At which pressure does the volume per atom of Ni7IrSi8 (Cm) come to 12.27 Å³, within 0.02 Å³? Calculations with PW91, performed in SIESTA, are used to answer this. Calculations are available only at the following settings: 0, 2, 4 and 6 GPa.

An initial run is made at 0 GPa and gives 12.69 Å³.

The value so far is too high. Since pressure lowers the volume per atom, the next run uses 2 GPa, which gives 12.54 Å³.

Drawing a straight line through the two most recent results gives an estimate of about 5.6 GPa. At 6 GPa, the nearest setting available, the value is 12.28 Å³.

The result is close enough to the target, and the search stops after three runs.